We want a crystal among 10 crystals that contain germanium whose minimum direct gap is 0.36 eV to within 0.02 eV. Each candidate is calculated separately with LDA in FLEUR MaX-R8.1. The calculations start from structures that had already been relaxed with r2SCAN+rVV10.

Known values of mean atomic mass for all candidates:

```
candidate,structure,mean atomic mass (u)
Ge2Sb2S5,P-3m1,61.01
Ge2TeSe,Pmn2_1,87.96
GeBi2Sb2Se7,P3m1,107.24
ScGe2SbTe5,P3m1,105.55
Sc2Ge2Te5,P-3m1,97.02
GeBi2Sb2S7,P3m1,79.88
GeBi2Sb2Te7,P3m1,135.61
GeS,Pnma,52.34
Sc2Ge2Se5,P-3m1,70.00
Ge2As2Te5,P-3m1,103.68
```

Earlier results for crystals that contain germanium show that those with a higher mean atomic mass mostly have a smaller minimum direct gap. This guides the choice.

The search starts with Ge2Sb2S5, which yields 0.40 eV.

The value is too high. Moving to a higher mean atomic mass, we take Sc2Ge2Se5, whose mean atomic mass is 70.00 u, and obtain 0.70 eV.

Sc2Ge2Se5 goes against the rule of thumb, since its result lies further from the target. The mean atomic mass alone does not decide the outcome. Since the value exceeds the target, we pick Ge2As2Te5, with a higher mean atomic mass of 103.68 u. Its result is 0.38 eV.

This crystal is the one that was looked for, so the search ends after three runs.